Runs with r2SCAN in the unnamed code are to find the share of Sn replaced by Sb at which the lattice parameter c of Ti2Sn (P6_3/mmc) is 5.613 Å, within 0.001 Å. Settings other than 0, 6.25, 12.5 and 25 % cannot be run.

First run at 25 %: 5.604 Å. With the first run at an end of the range and its value too low, only one direction is left. Running 12.5 % gives 5.610 Å. A straight line through the last two runs reaches the target near 6.2 %. The nearest available setting is 6.25 %, which gives 5.614 Å. The target of 5.613 Å is met within tolerance, so the search stops here.